Target: a volume per atom of 12.06 Å³, within 0.30 Å³. Candidates: 15 crystals that contain oxygen. I calculate them one by one with rVV10, in the unnamed code. The table gives the known mean atomic mass of every candidate.

```
candidate	structure	mean atomic mass (u)
TiNb3O8	P2/m	37.9
V2MoO8	Cm	29.6
SiO2	CdI2 type	20.0
AgCNO	Ama2	37.5
MgIn2O4	spinel	45.4
Ca2NbBiO6	Pmm2	47.8
MgCdPb2O4	I4mm	76.9
Al2Si4O11	P-1	20.1
ZnCd3Sn2O6	P4mm	61.3
MoTeO6	P2_1/m	39.9
PtSe2O5	C2/c	54.1
TeH2C10O2F4	P-1	18.8
H12C22SN2O2	P-1	9.4
ZnWO4	I4_1/a	52.2
CrClO	Pmmn	34.5
```

Earlier results for crystals that contain oxygen show that those with a higher mean atomic mass mostly have a larger volume per atom. I use this to choose candidates.

First candidate: ZnCd3Sn2O6. Result: 16.56 Å³. The result is above the target, so the next pick has a lower mean atomic mass. That is CrClO, with 34.5 u, and it gives 16.04 Å³. Too high. Moving to a lower mean atomic mass, the next choice is H12C22SN2O2 (9.4 u), which yields 9.92 Å³. The last two results, joined by a straight line, point to a mean atomic mass of about 18.2 u. I pick TeH2C10O2F4, at 18.8 u, and get 12.15 Å³. That matches 12.06 Å³, so the search ends here.